On the strain along [010] under uniaxial stress required for a given Fermi velocity of Fe2NiPt (Pmmm)

This section seeks the strain along [010] under uniaxial stress that brings the Fermi velocity of Fe2NiPt (Pmmm) to 4.180 ×10⁵ m/s within 0.006 ×10⁵ m/s, using a series of PBEsol calculations in GPAW. The set of settings at which calculations were possible is limited to -1.2, 0, +1.2 and +2.4 %.

The search begins at 0 %, where the value obtained is 4.122 ×10⁵ m/s. The value lies below the target. To establish the direction in which to proceed, a second run is made at +2.4 %, with the result 4.180 ×10⁵ m/s. This value meets the target of 4.180 ×10⁵ m/s within the tolerance, so no further runs are required.